# Locating a specified shear modulus among crystals of space group P-42m

Target: a shear modulus of 59 GPa, within 3 GPa, among 13 crystals of space group P-42m. Each candidate is calculated with PET-OMat-S in UPET 0.3.1, one after the other. The following table lists the volume per atom for each candidate, taken from earlier calculations.

| candidate | volume per atom (Å³) |
|---|---|
| AlIn7P8 | 25.63 |
| YAl2InN4 | 13.66 |
| ScGaB2N4 | 9.16 |
| Cu2AuAsSe4 | 23.59 |
| B4As2PN | 11.24 |
| Si14SnPb | 22.27 |
| Ga4Sb2AsP | 26.07 |
| YAlGa2N4 | 13.02 |
| Al4As2PN | 18.85 |
| ScAl2InN4 | 12.84 |
| In4SbAs2P | 30.50 |
| ZnGa6SiN8 | 11.49 |
| Al2GaInN4 | 12.14 |

Earlier results for crystals of space group P-42m show that those with a larger volume per atom mostly have a lower shear modulus. The search uses this to choose the next candidate.

First calculated is ZnGa6SiN8. Its shear modulus comes out as 106 GPa. Since the value is above the target, a crystal with a larger volume per atom is chosen next. This is Si14SnPb, at 22.27 Å³, and it gives 47 GPa. The linear estimate from the last two results is a volume per atom of about 20.08 Å³. The closest remaining candidate is Al4As2PN, with 18.85 Å³. It gives 50 GPa. The result lies below the target. Next is YAl2InN4, whose volume per atom of 13.66 Å³ is smaller, and the calculation gives 59 GPa. This crystal meets the target of 59 GPa, found after four runs.